The question here is which of 11 carbon-doped crystals reaches a substitution energy of 3.087 eV, within 0.100 eV. Candidates are calculated one after the other with PBE, using Quantum ESPRESSO.

The following table collects the change in volume per atom of the candidates, as found in earlier calculations.

| candidate | crystal structure | defect | change in volume (%) |
|---|---|---|---|
| Al4P3N | P-43m | C-doped, cell of 32 atoms | -3.3 |
| ScAl2N3 | P-3m1 | C-doped, cell of 36 atoms | 0.7 |
| Si5GeN8 | Pm | C-doped, cell of 28 atoms | 1.3 |
| Ti2NbN3 | P-3m1 | C-doped, cell of 24 atoms | 0.5 |
| Zr3Sn3N8 | R-3m | C-doped, cell of 28 atoms | 0.9 |
| TaMoN | P4/nmm | C-doped, cell of 24 atoms | 0.4 |
| YScGaN3 | P3m1 | C-doped, −3% biaxial strain in the (0001) plane, cell of 24 atoms | 0.5 |
| MoN | P6_3mc | C-doped, cell of 32 atoms | 0.2 |
| AlAs | zinc blende | C-doped, cell of 32 atoms | -4.2 |
| Ga2PN | P-4m2 | C-doped, cell of 32 atoms | 0.2 |
| ScAlN2 | R-3m | C-doped, cell of 28 atoms | 1.0 |

Within carbon-doped crystals, previous results show a link between the two properties: a larger change in volume per atom mostly means a higher substitution energy. The next candidate is chosen with this in mind.

The search starts with C-doped MoN, whose substitution energy turns out to be 0.816 eV.

The last result is too low, so a crystal with a larger change in volume per atom is next: C-doped Si5GeN8, whose change in volume per atom is 1.3 %. It gives 3.089 eV.

It matches the target of 3.087 eV, so the search ends here.